### Share of Si replaced by In as a route to a target lattice parameter c in Si (I4_1/amd)

At which share of Si replaced by In does the lattice parameter c of Si (I4_1/amd) reach 2.746 Å, within 0.009 Å? Calculations with PET-OMat-S in UPET 0.3.1 answer this. Runs could be performed at 0, 2.08, 3.12 and 6.25 % and at no other settings.

At 0 %, the first run yields 2.681 Å. With the first run placed at the extreme end of the range and its result too low, the search could only move in one direction. 2.08 % was therefore tried next, giving 2.709 Å. On a straight line through the two latest results, the target falls at about 4.8 %, and the run at 6.25 %, the nearest available setting, gives 2.860 Å. The last two runs, joined by a straight line, point to about 3.1 %. The closest available setting, 3.12 %, gives 2.752 Å. Since this is within the tolerance of the target value, the search was complete after four runs.